At which pressure does the lattice parameter a of BaHfAl2O6 (R32) come to 5.344 Å, within 0.005 Å? We answer this with PBE calculations in GPAW 26.7.0. The workflow supports runs at 0, 3, 6 and 12 GPa and at no other settings.

We start at 0 GPa, which gives 5.401 Å.

With the value too high at this point, the physics helps: pressure usually shortens the lattice parameters. Following that, the next setting is 6 GPa, which gave 5.347 Å.

That falls within the tolerance, which finishes the search after two runs.